**Finding the biaxial strain in the (10-10) plane at which ScFeGe (P-62m) reaches a given maximum atomic spin moment**

At which biaxial strain in the (10-10) plane does the maximum atomic spin moment of ScFeGe (P-62m) come to 1.776 μB, within 0.006 μB? This is found out here by a series of calculations with LDA, carried out in SIESTA. A different method, PBE, had been used to relax the crystal structures before these calculations were made. It should be kept in mind that runs are possible at -1, -0.5, 0, +0.5 and +1 % and at no other settings.

The search is started at 0 %, where 1.815 μB is obtained. Here the result lies too high. To find out which way to go, a second run is needed, and it is made at -1 %. A value of 1.772 μB is obtained. The required accuracy has been reached, and the search is finished with two runs.